Finding a crystal with a chosen minimum direct gap among sheets that contain tungsten

The question here is which of 13 sheets that contain tungsten has a minimum direct gap of 1.75 eV, within 0.03 eV. The minimum direct gap is calculated one candidate at a time with PBE+D3(BJ) in VASP.

The following table lists the mean nearest-neighbour distance of each candidate, taken from earlier calculations.

```
candidate,form,mean nearest-neighbour distance (Å)
W3MoS8,single layer,2.41
WMoSe4,3 layers,2.53
W5Se4S6,2 layers,2.44
W3TeS5,single layer,2.44
WMo2Se4S2,single layer,2.47
W2Se3S,single layer,2.47
W4Se3S5,single layer,2.44
WO2,2 layers,2.05
WMoTe3S,2 layers,2.56
WSeS,"turned 180°, S over a hollow",2.45
WMoO4,single layer,2.04
WS2,"parallel, S over W",2.41
W2MoTeS5,2 layers,2.44
```

Among sheets that contain tungsten, a larger mean nearest-neighbour distance has mostly gone together with a smaller minimum direct gap in earlier results. The search uses this as a guide. We start with W2MoTeS5, which gives 1.21 eV. That is below the target, so we choose WO2, whose mean nearest-neighbour distance of 2.05 Å is smaller. It gives 1.69 eV. Since the value is too low, the next candidate is WMoO4, with a smaller mean nearest-neighbour distance of 2.04 Å. Its result is 1.74 eV. This is the crystal that was looked for, so the search ends here.